## Step by step: setting the volume per atom of MgSiO3 (C2/m) with the strain along [010] under uniaxial stress

For MgSiO3 (C2/m), we want to find the strain along [010] under uniaxial stress at which the volume per atom comes to 10.393 Å³, within 0.006 Å³. We answer this with calculations using PBE in the unnamed code. The settings available to us are limited to 0, +0.75, +1.5 and +2.25 %, so the search has to stay within these values.

The first run, at +1.5 %, gives 10.444 Å³. The value so far is too high. We know that stretching a crystal usually gives it more volume, so the next setting should lie on the side this points to. We try +0.75 %, which gives 10.412 Å³.

A straight line through the last two runs reaches the target at about +0.30 %. The nearest setting available is 0 %, and it gives 10.380 Å³. The search ends without a matching setting. The target of 10.393 Å³ lies between the results for 0 % and +0.75 %, which are neighbouring settings, but neither result is within the tolerance. The closer of the two is 0 %, with 10.380 Å³. A straight line between the two results would reach the target at about +0.30 %.